At which pressure does the volume per atom of ZrHfGe2Se8 (C222) reach 27.3 Å³, within 0.2 Å³? Calculations with PBEsol in VASP answer this. Only 0, 1, 2 and 4 GPa are possible as settings for the runs.

Starting at 2 GPa, the calculation gives 23.7 Å³. So far the result is too low. It is known that pressure lowers the volume per atom. This points to 0 GPa as the next setting, which gives 27.2 Å³. This is within the tolerance, and the search ends after two runs.